For Sb6Te8S (single layer), the film height should be 7.21 Å, within 0.01 Å. Which biaxial strain in its plane gives this? AM05 calculations in SIESTA are used to find out. The choice of setting is limited to 0, +0.8, +1.6 and +2.4 %.

The calculation at 0 % comes first. It gives 7.33 Å. Run one used an end setting and came out too high. That leaves settings on one side only. Next is +1.6 %, which gives 7.21 Å. This meets the target 7.21 Å. No further runs are needed.